The volume per atom of GaCd2CuS4 (I-42m) is to be brought to 22.336 Å³, within 0.040 Å³, by a suitable choice of biaxial strain in the (100) plane. The calculations use PBE in the unnamed code. Runs are possible at -3.6, -2.4, -1.2 and 0 %, and not at any setting in between.

At 0 %, the first run yields 22.415 Å³. Here the value is too high, and stretching a crystal usually gives it more volume. This points to -2.4 % as the next setting, which yields 22.019 Å³. The target falls between the values at -2.4 % and 0 %. A run at -1.2 %, between the two, gives 22.223 Å³. Between -1.2 % and 0 %, two neighbouring settings, the result passes the target of 22.336 Å³, yet neither run lands within the tolerance. The best available setting is 0 %, which gives 22.415 Å³. Joining the two results with a straight line suggests about -0.5 %.